For 10 films with (10-10) faces that contain sulfur, PBE calculations in GPAW determine the minimum direct gap one crystal at a time until one matches 1.8 eV within 0.1 eV.

The table below shows the mean nearest-neighbour distance of each candidate, as found in earlier calculations.

```
candidate,crystal structure,film,mean nearest-neighbour distance (Å)
Mg3Cd3Te2SeS3(10-10),P31m,6.5 Å,2.51
Ge2TeS(10-10),–,"7 Å, S at the surface",2.70
NaS(10-10),P-62m,11.1 Å,2.47
Sn2PbS3(10-10),P-3m1,14.5 Å,2.70
Zn2SeS(10-10),P6_3mc,3.4 Å,2.29
ZnS(10-10),P6_3mc,13.3 Å,2.30
NaNbS2(10-10),P6_3/mmc,5.9 Å,2.53
Hg2SeS(10-10),P6_3mc,7.5 Å,2.54
CdS(10-10),wurtzite,10.9 Å,2.50
Zn3Se2S(10-10),P6_3mc,10.3 Å,2.38
```

In earlier results, films with (10-10) faces that contain sulfur whose mean nearest-neighbour distance is larger mostly show a minimum direct gap that is smaller. The choice of candidates relies on this. First, we calculate NaNbS2(10-10) and obtain 0.4 eV. Since the value is too low, we move to a smaller mean nearest-neighbour distance and calculate Zn2SeS(10-10) (2.29 Å), which yields 2.2 eV. Since the value is too high, we move to a larger mean nearest-neighbour distance and calculate Zn3Se2S(10-10) (2.38 Å), which yields 1.7 eV. This crystal meets the target, and the search ends.